# A search by Debye temperature among crystals of the CsCl type

Target: a Debye temperature of 197.96 K, within 10.00 K. Candidates: 13 crystals of the CsCl type. Method: PET-OMat-S in UPET 0.3.1, one calculation at a time. Candidates and their known mean atomic mass:

\begin{tabular}{lr}
\hline
candidate & mean atomic mass (u) \\
\hline
MoSi & 62.02 \\
YAg & 98.39 \\
SrHg & 144.11 \\
YZn & 77.14 \\
RuSi & 64.58 \\
LiHg & 103.77 \\
TiCo & 53.40 \\
BePd & 57.72 \\
VMn & 52.94 \\
LiMg & 15.62 \\
LuHg & 187.78 \\
CaHg & 120.33 \\
ZnIr & 128.80 \\
\hline
\end{tabular}

Among crystals of the CsCl type, earlier results link the two properties. When the mean atomic mass is higher, the Debye temperature is mostly lower. The choice follows this.

First candidate: MoSi, giving 398.57 K. Too high. Next comes a crystal with a higher mean atomic mass, CaHg (120.33 u). Result: 174.88 K. By a linear estimate the target lies at a mean atomic mass near 114.31 u. Among those left, LiHg is closest (103.77 u). Its result: 202.71 K. The tolerance is met, so this is the crystal we wanted.